**Matching a wanted maximum zone-centre phonon frequency without LO shift within crystals of space group Pbca**

Among 8 crystals of space group Pbca, find one with a maximum zone-centre phonon frequency without LO shift of 812.0 cm⁻¹ (tolerance 20.0 cm⁻¹). Calculations: PBEsol in the unnamed plane-wave code, one candidate per run. Each candidate's mean nearest-neighbour distance, from earlier calculations:

| candidate | mean nearest-neighbour distance (Å) |
|---|---|
| ZrO2 | 2.0507 |
| GeO2 | 1.8752 |
| SnO2 | 2.0525 |
| ZnAs | 2.4444 |
| SiO2 | 1.7593 |
| TiO2 | 1.8746 |
| ZnSb | 2.6375 |
| In2O3 | 2.1280 |

Going by past results for crystals of space group Pbca, those with a larger mean nearest-neighbour distance mostly show a lower maximum zone-centre phonon frequency without LO shift, and the candidate is chosen accordingly.

I started with ZnAs. Its maximum zone-centre phonon frequency without LO shift comes out as 251.3 cm⁻¹. Too low. A smaller mean nearest-neighbour distance should help, so the next candidate is TiO2, with a mean nearest-neighbour distance of 1.8746 Å. It gives 843.6 cm⁻¹. A linear estimate from the last two points gives a mean nearest-neighbour distance of about 1.9050 Å. GeO2 (1.8752 Å) is nearest and gives 813.9 cm⁻¹. It matches 812.0 cm⁻¹, which ends the search after three runs.